We calculate the minimum direct gap of 9 crystals that contain fluorine one after another, with PBE0@PBE in GPAW, until one lands within 0.200 eV of 6.994 eV. The crystal structures come from an earlier relaxation with PBE+D3(BJ).

The mean atomic mass of every candidate is already known:

```
candidate           mean atomic mass (u)
LiBiNF (R3m)                        62.2
TaPF8 (Cmmm)                        36.4
K4SrSe2F2 (P4/mmm)                  48.9
AsF5 (I4/m)                         28.3
BaSnF4 (P4/nmm)                     55.3
TaAsF8 (Cmmm)                       40.8
NaLuH2F2 (R3m)                      39.7
AlOF (Pmmn)                         20.7
TaBiF8 (Cmmm)                       54.2
```

Among crystals that contain fluorine, earlier results show that a higher mean atomic mass mostly goes with a smaller minimum direct gap. This guides the choice.

The first calculation treats BaSnF4 and yields 5.236 eV. Since the value is too low, we choose TaAsF8, whose mean atomic mass is lower at 40.8 u. Its result is 5.245 eV. The result stays under the target. The next candidate, AsF5, has a lower mean atomic mass (28.3 u) and gives 6.940 eV. This crystal is the one the search looks for, and the search ends after three runs.